Which of 9 sheets that contain tellurium has an ionisation energy of 4.80 eV, within 0.03 eV? Ionisation energy is calculated one candidate at a time with r2SCAN in GPAW 26.7.0. Before these runs, each structure was relaxed with rev-vdW-DF2. Each candidate already has a calculated band gap, listed below.

\begin{tabular}{lrr}
\hline
candidate & form & band gap (eV) \\
\hline
WTe2 & parallel, Te over Te & 1.21 \\
Ge2TeSe & single layer & 0.65 \\
WMoTe2Se2 & single layer & 1.38 \\
SnTe & single layer & 0.78 \\
Pb2TeSe & single layer & 1.14 \\
MoTe2 & turned 180°, Te over a hollow & 1.14 \\
WMoTe4 & 2 layers & 1.09 \\
SnSb2Te4 & parallel, Te over Sb & 0.55 \\
WTeSe & 4 layers & 0.39 \\
\hline
\end{tabular}

Earlier results for sheets that contain tellurium show that those with a larger band gap mostly have a higher ionisation energy. This guides the choice.

WTeSe first: 3.59 eV.

That is too low, so the next candidate has a larger band gap: WMoTe2Se2, with 1.38 eV. It gives 5.05 eV.

By a straight line through the last two points, the target lies near 1.21 eV in band gap. WTe2 (1.21 eV) is nearest and gives 4.79 eV.

This is the crystal sought, found after three runs.